## A search over the strain along [0001] under uniaxial stress for a desired density in MgZn2CdO4 (R3m)

At which strain along [0001] under uniaxial stress does the density of MgZn2CdO4 (R3m) come to 5.333 g/cm³, within a tolerance of 0.004 g/cm³? Calculations with r2SCAN, carried out in VASP 6.6.1, are used to answer this. Runs were possible at -2, -1, 0, +1 and +2 % only, and the discussion below is confined to these settings.

Beginning at 0 %, the first run returns 5.344 g/cm³.

At +1 %, the calculation gives 5.326 g/cm³. This setting was selected because the preceding value was too high and because stretching a crystal usually lowers its density.

A linear interpolation between the results for 0 % and +1 % suggests that the target of 5.333 g/cm³ would be reached at approximately +0.6 %. These two settings are neighbours, however, and neither yields a result within the tolerance, so the search ends without a match. The closer of them is +1 %, with 5.326 g/cm³.